**Selecting from crystals that contain lanthanum a crystal with a required elastic constant C12**

Which of 12 crystals that contain lanthanum has an elastic constant C12 of 126.31 GPa, within 4.00 GPa? To find out, the elastic constant C12 was calculated for one candidate after another with MACE-MPA-0 in MACE 0.3.16.

Values of the formation energy from earlier calculations are available for all the candidates and are listed in the table.

\begin{tabular}{lr}
\hline
candidate & formation energy (eV/atom) \\
\hline
NaLaTa2O6 (Fm-3m) & -2.883 \\
LaY3P4 (I4/mmm) & -1.601 \\
LaSc2AlO6 (R3) & -3.422 \\
La2GaInO6 (R-3) & -2.727 \\
LaCuPS (P4/nmm) & -1.071 \\
LaNbAlPbO6 (F-43m) & -2.688 \\
KLaTiRuO6 (P4/mmm) & -2.516 \\
KLaGeO4 (P4/nmm) & -2.465 \\
La2TiGaO6 (P4/mmm) & -3.073 \\
La2CoNiTe6 (R-3) & -0.790 \\
LaHf2TaO8 (I-4) & -3.469 \\
La3GaN4 (Pm-3m) & -0.818 \\
\hline
\end{tabular}

Earlier results for crystals that contain lanthanum show that those with a higher formation energy mostly have a lower elastic constant C12, and this was used to guide the choice of candidates. The first candidate is La3GaN4, and its elastic constant C12 comes out as 90.54 GPa. The result falls short of the target, so LaCuPS was chosen for its lower formation energy (-1.071 eV/atom). It gives 28.21 GPa. For LaCuPS the value went the wrong way, which shows that the formation energy does not decide everything. The search carries on from here. Since the result is too low, I moved to LaSc2AlO6, whose formation energy is lower at -3.422 eV/atom, and this gives 128.27 GPa. This is within the tolerance, so this crystal is the one that was being looked for.